The search concerns GaAs (zinc blende): which thickness of a film with (110) faces gives an ionisation energy of 4.971 eV, within 0.006 eV? It is carried out with PBEsol in SIESTA. The geometries used here come from an earlier relaxation with PBE. Only the settings 6.1, 8.1, 10.2 and 12.2 Å can be used for runs.

At 12.2 Å, the first result is 4.909 eV. The result from the first run, made at one end of the settings, is too low. The search is thus confined to one side, and 8.1 Å follows. The value obtained is 4.968 eV. This is within the tolerance of the target, and the search ends.